To find which of 9 crystals that contain tin comes within 2.00 GPa of an elastic constant C12 of 46.51 GPa, I ran PBE+D3 in CP2K for one candidate at a time.

For each candidate, the formation energy is known from previous calculations:

```
candidate,structure,formation energy (eV/atom)
SnPbBr6,R3,-0.958
SiSnC2,P6_3mc,0.466
SnS2,Fd-3m,-0.420
ZnSnBr6,R3,-0.926
Sn4SeS7,P3m1,-0.421
SiSnC2,R3m,0.683
ZnSnN2,P-4m2,0.007
Sn2TeSeS2,P3m1,-0.276
SnPbCl6,R3,-1.104
```

Earlier results for crystals that contain tin point to a rule that holds for most of them: a higher formation energy goes with a higher elastic constant C12. The candidates were picked on that basis.

1. For SnPbCl6, the first candidate, the result is 13.56 GPa.
2. Too low. I moved to a higher formation energy with Sn2TeSeS2 (−0.276 eV/atom), which gives 37.20 GPa.
3. A linear estimate through the last two results puts the formation energy at about 0.050 eV/atom. The nearest remaining crystal, ZnSnN2 at 0.007 eV/atom, gives 47.54 GPa.

That meets the target of 46.51 GPa, and the search stops after three runs.